The aim was to find which of 10 crystals of space group P6_222 has an elastic constant C11 of 385 GPa, within 10 GPa. Candidates were calculated one after another using PBEsol in the unnamed plane-wave code.

The table below lists the volume per atom of each candidate, taken from earlier calculations.

| candidate | volume per atom (Å³) |
|---|---|
| MoSi2 | 13.22 |
| TiO2 | 19.63 |
| TaSi2 | 14.30 |
| SrPt2Si | 19.86 |
| NbSi2 | 14.38 |
| CrSi2 | 11.59 |
| MoPb2 | 21.53 |
| WGe2 | 14.93 |
| WSi2 | 13.31 |
| NbGe2 | 15.87 |

In earlier results for crystals of space group P6_222, crystals whose volume per atom is larger mostly have a lower elastic constant C11. We rely on this trend when selecting candidates. NbGe2 was calculated first and gave an elastic constant C11 of 299 GPa. The value was too low. The next candidate, WSi2, has a smaller volume per atom of 13.31 Å³, and it gave 454 GPa. Drawing a straight line through the last two results gives a volume per atom of about 14.45 Å³ for the target. We chose NbSi2, at 14.38 Å³, and obtained 373 GPa. The last two results define a straight line that reaches the target at a volume per atom of about 14.22 Å³. The nearest remaining candidate, TaSi2 with 14.30 Å³, gave 384 GPa. It is therefore the crystal that was looked for. The search required four runs.